Which biaxial strain in the (100) plane gives Cd2SnO4 (Pbam) a band gap of 0.482 eV, within 0.008 eV? We answer this with PBEsol calculations in VASP. Here the calculation accepts only a few settings, namely -2.4, -1.2, 0, +1.2 and +2.4 %.

Our first setting is 0 %. It gives 0.439 eV. That is too low, and one run does not show which way to go, so we try -1.2 %. It gives 0.484 eV.

We are now within the tolerance, so no further run is needed. The search takes two runs in total. If we interpolate between the runs, exactly 0.482 eV lies at about -1.15 %.